**Finding the pressure at which AlIn (R-3m) reaches a target Fermi velocity**

Target: a Fermi velocity of 13.888 ×10⁵ m/s for AlIn (R-3m), within 0.040 ×10⁵ m/s. Setting to vary: pressure. Each value is calculated with PBEsol in VASP 6.6.1. The available settings are 0, 2, 4 and 8 GPa. No other values can be run.

The first run is at 2 GPa. It gives 13.673 ×10⁵ m/s.

This is too low. One run does not show which way to go. So a second run is made at 8 GPa. It gives 14.244 ×10⁵ m/s.

A straight line through the last two runs reaches the target at about 4.3 GPa. The nearest available setting is 4 GPa. It gives 13.874 ×10⁵ m/s.

The tolerance is met, and no further run is needed.